The strain along [110] under uniaxial stress is varied until the volume per atom of LaIn3 (Cu3Au type), calculated with PBEsol in VASP, lies within 0.030 Å³ of 26.441 Å³. Calculations are available only at 0, +1.5, +3 and +4.5 %.

The first result, at 0 %, is 26.047 Å³. The value so far is too low. Since stretching a crystal usually gives it more volume, the next setting is +3 %, which gives 26.427 Å³. This is within the tolerance, so the search ends after two runs.